Calculations with PET-MAD-S 1.6, run in UPET, are used to find the biaxial strain in the (0001) plane at which Si (R-3) has a minimum optical phonon frequency of 151 cm⁻¹ to within 1 cm⁻¹. No settings other than -2, -1, 0, +1 and +2 % are available for calculation.

At 0 %, the first result is 143 cm⁻¹.

The value is too low. With only one run the direction is unknown, so a second run follows at -1 %, giving 137 cm⁻¹.

Drawing a straight line through the last two results gives about +1.3 %, so the next run is at +1 %, the nearest setting. It gives 147 cm⁻¹.

A straight line through the last two runs reaches the target at about +1.8 %. The nearest available setting is +2 %, which gives 151 cm⁻¹.

That is close enough to 151 cm⁻¹, and the search finishes here.

Table of runs, in order of execution:

```
strain (%),min. optical phonon at Γ (cm⁻¹)
0,143
-1,137
1,147
2,151
```